The objective was a lattice parameter a of 2.662 Å (tolerance 0.001 Å) for Fe4Co2NiPd (P4mm), adjusted through the pressure. Runs were done in VASP 6.6.1 with PBEsol. No runs could be made outside the settings 0, 2, 4 and 6 GPa.

The first run, at 4 GPa, gave 2.652 Å.

Because pressure usually shortens the lattice parameters, and because the value so far was too low, the search continued with 2 GPa. This run gave 2.662 Å. That value lay within the tolerance, and the search was closed.